Using PBE in VASP, we look for the share of Ga replaced by In that brings the lattice parameter a of GaAlN2 (Cm) to 5.7150 Å, with a tolerance of 0.0200 Å. The available settings are limited to 0, 33.3, 66.7 and 100 %.

Starting at 100 %, the result is 5.8073 Å. The value from the first run, made at one end of the range of settings, is too high. The remaining candidates all lie on one side of it. Taking 33.3 % next, we get 5.5957 Å.

The last two runs, joined by a straight line, put the target at roughly 71 %. At 66.7 %, the closest setting to that, the result is 5.7018 Å. That is within the tolerance, so the search ends here.